Goal: find, among 9 sheets that contain tungsten, a crystal whose energy above the bulk is 0.562 J/m² give or take 0.003 J/m². Method: SevenNet-0+D3(BJ), code: SevenNet, one crystal per run.

The following table collects the layer spacing of the candidates from earlier calculations.

```
candidate	form	layer spacing (Å)
WSe2	4 layers	6.4401
WMoTe4	2 layers	6.8534
W2MoSe3S3	2 layers	6.1941
W2Mo2Se3S5	2 layers	6.0813
Cu2WP2Cl2	3 layers	5.2862
WMoSe4	2 layers	6.3877
WTeS	4 layers	6.5728
WMoS4	2 layers	5.9269
W2Se3S	2 layers	6.3365
```

A useful guide for sheets that contain tungsten: in earlier results, a larger layer spacing mostly came with a higher energy above the bulk. We choose candidates with this in mind. First up is W2Se3S, with a result of 0.542 J/m². That is too low, so next we take a crystal with a larger layer spacing: WSe2, whose layer spacing is 6.4401 Å. It gives 0.577 J/m². From the two latest results, a straight line gives a layer spacing of roughly 6.3957 Å. Among those left, WMoSe4 is nearest with 6.3877 Å, and its result is 0.562 J/m². That is within the tolerance, so this is the crystal we were looking for.